To find the pressure at which the volume per atom of VMnS2O2 (Pm) comes to 12.2 Å³ within 0.1 Å³, we ran PBEsol calculations in VASP. Calculations could be set up at 0, 4, 8 and 12 GPa and at no other settings.

Starting at 0 GPa, we obtained 12.8 Å³. Because pressure lowers the volume per atom and the last result was too high, the next setting followed directly: 4 GPa. Its run gave 12.2 Å³. That result met the target of 12.2 Å³, and no further runs were made.